This search seeks the share of Sn replaced by Ge for which the lattice parameter a of Sn2Te (P2_1/m) equals 4.614 Å within 0.030 Å. All runs are rVV10 calculations in the unnamed code. Only the settings 0, 37.5, 50, 87.5 and 100 % are available for calculation.

The search starts at 0 %, which gives 4.811 Å. At the starting setting, which lies at one end of the range, the value came out too high. All remaining candidates lie on one side of this setting. Of these, 37.5 % was run next. Its result is 4.601 Å. This result matches the target of 4.614 Å within the tolerance. The search ends here, after two runs.